**A search over pressure for a target Fermi velocity in NbC (rock salt)**

For NbC (rock salt), we look for the pressure that gives a Fermi velocity of 8.31 ×10⁵ m/s, accepting a deviation of 0.01 ×10⁵ m/s. The runs are done with Quantum ESPRESSO at the PBEsol level. Keep in mind that calculations are possible at 0, 2.5, 5 and 7.5 GPa and at no other settings.

At 0 GPa, the first calculation gives 8.21 ×10⁵ m/s.
The first run used a setting at one end of the available range, and its result came out too low. Only settings on one side are left to try, so the next run uses 2.5 GPa. It gives 8.26 ×10⁵ m/s.
A straight line through the two latest points gives about 5.0 GPa. We run the nearest available setting, 5 GPa, and get 8.31 ×10⁵ m/s.
This lies within the tolerance around the target of 8.31 ×10⁵ m/s, so the search ends after three runs.